Selecting from crystals of space group P6/mmm by maximum zone-centre phonon frequency without LO shift

Among 11 crystals of space group P6/mmm, a crystal with a maximum zone-centre phonon frequency without LO shift of 323.1 cm⁻¹, within 20.0 cm⁻¹, was sought. Candidates were calculated one after another with PBEsol in VASP.

The following table lists the known mean atomic mass of each candidate.

| candidate | mean atomic mass (u) |
|---|---|
| LaAl3Ag2 | 72.60 |
| CaCu5 | 59.63 |
| ScCo3B2 | 40.56 |
| ScNi3B2 | 40.44 |
| CaHg5 | 173.84 |
| TaAl2 | 78.30 |
| MgB2 | 15.31 |
| LiAg2 | 74.23 |
| NbC2 | 38.98 |
| Hf | 178.49 |
| ZrAl2 | 48.40 |

For crystals of space group P6/mmm, a higher mean atomic mass had mostly coincided with a lower maximum zone-centre phonon frequency without LO shift in earlier results, so candidates were selected with this in mind. The first candidate was ScNi3B2, whose maximum zone-centre phonon frequency without LO shift came out as 630.2 cm⁻¹. The result was too high. A candidate with a higher mean atomic mass was therefore chosen, TaAl2 at 78.30 u, and it gave 383.0 cm⁻¹. The value exceeded the target, and CaHg5, whose mean atomic mass of 173.84 u was higher, was calculated next. It gave 156.9 cm⁻¹. The closest value obtained was 383.0 cm⁻¹, for TaAl2. The results up to that point, read together with the rule used to choose candidates, indicated that the wanted crystal would have a mean atomic mass between 78.30 u and 173.84 u. Because no remaining candidate had a mean atomic mass within that range, the search was concluded after three runs without a match.